Take 12 crystals that contain magnesium. We're looking for a formation energy of -0.726 eV/atom, to within 0.100 eV/atom. We compute one candidate at a time, with r2SCAN in the unnamed plane-wave code. Earlier calculations gave the mean nearest-neighbour distance for every candidate. The table lists them.

\begin{tabular}{lr}
\hline
candidate & mean nearest-neighbour distance (Å) \\
\hline
LiMgAuSn (F-43m) & 2.8690 \\
Mg6Si2B (P-62m) & 2.6264 \\
MgHfAl2O6 (P-3m1) & 1.8949 \\
MgZnTe2 (R3m) & 2.6881 \\
MgSn2TeO6 (Fm-3m) & 2.1074 \\
Mg5ZnS6 (P4/mmm) & 2.5682 \\
Mg4ZnO5 (Immm) & 2.1005 \\
Mg2Cd2TeS3 (R3m) & 2.5196 \\
Mg2GeSnO6 (C2/m) & 1.9778 \\
MgGeBi2 (I-42d) & 2.7855 \\
MgZnGe2As4 (I-4) & 2.4613 \\
MgZn2Ge3O6 (P3m1) & 1.9691 \\
\hline
\end{tabular}

Earlier results on crystals that contain magnesium tell us something. Mean nearest-neighbour distances and formation energies mostly rise together there. A larger mean nearest-neighbour distance points to a higher formation energy. That guides the search. For MgHfAl2O6, the formation energy is -3.171 eV/atom. That's our starting point. Too low. So next we want a larger mean nearest-neighbour distance. That's MgZnTe2, at 2.6881 Å. It gives -0.790 eV/atom. That is within the tolerance of the target. So we have found it, after two runs.